## Which of the crystals that contain tantalum has the wanted minimum direct gap

The search covers 9 crystals that contain tantalum and seeks a minimum direct gap of 0.284 eV, within 0.070 eV. Each step is one WC calculation in SIESTA 5.4.2. From earlier calculations, the candidates have the following mean nearest-neighbour distances:

| candidate | mean nearest-neighbour distance (Å) |
|---|---|
| TaAlO4 (Cmmm) | 1.94 |
| TaFeSb (half-Heusler) | 2.56 |
| Ta2O5 (Pbam) | 1.86 |
| TaNbN2 (Cm) | 2.20 |
| Ta2O5 (I4/mmm) | 1.91 |
| Ta3VS10 (Amm2) | 2.24 |
| K2TaNbO6 (P4/mmm) | 2.16 |
| Ta3VSe10 (Amm2) | 2.36 |
| Ta3VO10 (Amm2) | 1.82 |

In earlier results for crystals that contain tantalum, mean nearest-neighbour distances and minimum direct gaps mostly move in opposite directions. A larger mean nearest-neighbour distance thus suggests a smaller minimum direct gap.

1. The search starts with Ta2O5 (I4/mmm), which gives 1.507 eV.
2. Since the value is too high, the next candidate has a larger mean nearest-neighbour distance: Ta3VS10, with 2.24 Å. Result: 0.335 eV.

This matches the target of 0.284 eV, so this crystal is the one sought. The search ends after two runs.